We search for the pressure that gives ReMoTe2S2 (P-6m2) a lattice parameter c of 12.468 Å within 0.040 Å. The lattice parameter c is calculated with rev-vdW-DF2 in CP2K. Only the settings 0, 1.5, 3, 4.5 and 6 GPa are available for calculation.

Starting at 0 GPa, the result is 13.048 Å. The search has so far given a value that is too high. We used the fact that pressure usually shortens the lattice parameters to choose the next setting. That setting is 1.5 GPa. The result is 12.775 Å. A linear estimate gives about 3.2 GPa. The nearest setting that can be used is 3 GPa. It gives 12.585 Å. Drawing a straight line through the last two runs gives about 3.9 GPa. At 4.5 GPa, the nearest available setting, the result is 12.442 Å. The target is met within the tolerance. The search ends with this run.